The task is to find the thickness of a film with (11-20) faces at which KBrO3 (R3m) has a band gap of 5.7 eV, to within 0.1 eV. Each run uses HSEsol in VASP 6.6.1. All calculations start from structures that had been relaxed with PBEsol. Runs can only be done at 5.9, 8.9, 11.8 and 14.8 Å. Nothing in between is available.

At 11.8 Å, the first calculation yields 5.5 eV. The first value lies below the target. Which way to move is not yet known, so a second run follows at 8.9 Å, with 5.7 eV. This meets the tolerance, which ends the search after two runs.